The biaxial strain in the (100) plane at which the band gap of Ca2GeO4 (I4/mmm) reaches 3.02 eV, within 0.01 eV, is determined from PBEsol calculations performed with VASP. No settings other than -0.75, 0, +0.75 and +1.5 % were available for the calculations.

A value of 3.22 eV results from the initial calculation at 0 %. As this value lies above the target and the direction of change is not yet known, a second run is performed at -0.75 %, giving 3.32 eV.

From a straight line through the two most recent results, the target is expected at about +1.50 %. At +1.5 %, the nearest available setting, 3.02 eV is obtained. This result is within the tolerance, so the search was concluded.